**Determination of the pressure at which CdPbTeSe (R3m) attains a prescribed lattice parameter c**

It is asked at which pressure the lattice parameter c of CdPbTeSe (R3m) reaches 20.632 Å, within 0.050 Å. The question is answered by calculations with MACE-MPA-0 in MACE 0.3.16. The settings open to calculation are restricted to 0, 2, 4 and 8 GPa.

The starting point is 0 GPa, for which 21.568 Å is found. The value obtained so far is too high. Since pressure usually shortens the lattice parameters, the next run is made at 2 GPa, which gives 21.217 Å. If the last two runs are joined by a straight line, the target is reached at about 5.3 GPa. The nearest setting that can be used is 4 GPa, where the value is 20.971 Å. From a straight line through the two most recent results, the target is expected at about 6.8 GPa. At 8 GPa, the closest setting available, 20.618 Å is obtained. The deviation from the target of 20.632 Å is within the tolerance, so the search stops here, after four runs in all.